### Mean nearest-neighbour distance of Ge2SnTe3 (I4/mmm) and the pressure required for a given value

Which pressure gives Ge2SnTe3 (I4/mmm) a mean nearest-neighbour distance of 2.924 Å, to a tolerance of 0.004 Å? Runs with PBEsol in the unnamed plane-wave code settle the question. Only the settings 0, 1.5, 3, 4.5 and 6 GPa may be used for the runs.

A first run at 0 GPa gives 2.945 Å.

The search has so far produced a value that is too high. Because pressure usually brings the atoms closer together, it proceeds to 1.5 GPa, where the result is 2.923 Å.

The result meets the target within the tolerance, and the search stops here, after two runs.

An interpolation between the runs places the exact value of 2.924 Å at about 1.43 GPa.